At which biaxial strain in the (001) plane does W3MoO12 (I4mm) attain a volume per atom of 14.26 Å³ within 0.04 Å³? I address this question with PBEsol in VASP 6.6.1. I could only run calculations at -2.4, -1.2, 0, +1.2 and +2.4 %, so the answer is restricted to these settings.

The initial run at 0 % gives a value of 13.94 Å³. At this point my result was too low. It is known that stretching a crystal usually gives it more volume, so the next setting I chose was +1.2 %, and it yielded 14.14 Å³.

A straight line through the last two runs reaches the target at about +1.9 %. The nearest available setting is +2.4 %, which gives 14.36 Å³. I end this search without a suitable setting. The target of 14.26 Å³ falls between the results of the neighbouring settings +1.2 % and +2.4 %, and both lie outside the tolerance. The better of them is +2.4 %, giving 14.36 Å³. A straight-line estimate between them puts the target near +1.9 %.